Finding among crystals that contain germanium a crystal with a target mean nearest-neighbour distance

We searched among 9 crystals that contain germanium for one with a mean nearest-neighbour distance of 2.44 Å, within 0.03 Å, calculating the mean nearest-neighbour distance of one candidate at a time with TM in VASP. The mean atomic mass of each candidate was already known and was listed in the table below.

```
candidate                  mean atomic mass (u)
ZnGeP2 (I-42d)                            49.99
In2Ge2O7 (C2/m)                           44.26
Ge2Bi2O7 (Fd-3m)                          61.38
GeSiO3 (cubic perovskite)                 29.74
ZnGeSb2 (I-42d)                           95.38
Zr2SiGeO8 (I-4m2)                         34.26
W2Ge (P-31m)                             146.77
ZnGeAs2 (I-42d)                           71.96
GeO2 (P3_121)                             34.88
```

For crystals that contain germanium, earlier results indicated that a higher mean atomic mass mostly went with a larger mean nearest-neighbour distance. We used this to choose among the candidates. The first candidate was ZnGeSb2, whose mean nearest-neighbour distance came out as 2.62 Å. The last value exceeded the target, so Ge2Bi2O7, with its lower mean atomic mass of 61.38 u, was calculated next, giving 2.02 Å. Treating the last two results as lying on a straight line suggested a mean atomic mass of about 85.18 u, so ZnGeAs2, with 71.96 u, was calculated next, yielding 2.43 Å. The result was within the tolerance of the target, which identified this crystal as the one sought.